Which of 8 crystals that contain phosphorus has a bulk modulus of 171.6 GPa, within 5.0 GPa? To answer this, we calculate the bulk modulus with PET-OMat-S in UPET 0.3.1, one candidate at a time.

The following table shows the volume per atom of the candidates, as found in earlier calculations.

| candidate | volume per atom (Å³) |
|---|---|
| SrGaCuP2 (I-4m2) | 19.5 |
| AlGaSbP (P3m1) | 25.3 |
| NaScZn4P4 (P2/m) | 18.1 |
| B3P2N (Cmc2_1) | 9.6 |
| IrP3 (Im-3) | 16.5 |
| Al4InAs2P3 (R3m) | 23.0 |
| KMnP2S7 (C2) | 24.9 |
| Ti2AlPt2P (R3m) | 17.5 |

For crystals that contain phosphorus, a larger volume per atom has mostly gone together with a lower bulk modulus in earlier results. We use this to decide which candidate to try.

We begin with NaScZn4P4. Its bulk modulus comes out as 69.0 GPa. That is too low, so the next candidate should have a smaller volume per atom: B3P2N, at 9.6 Å³. It gives 198.4 GPa. Too high. IrP3, with a larger volume per atom of 16.5 Å³, comes next. It yields 170.7 GPa. Since the result lies within the tolerance of the target, this is the crystal we were searching for.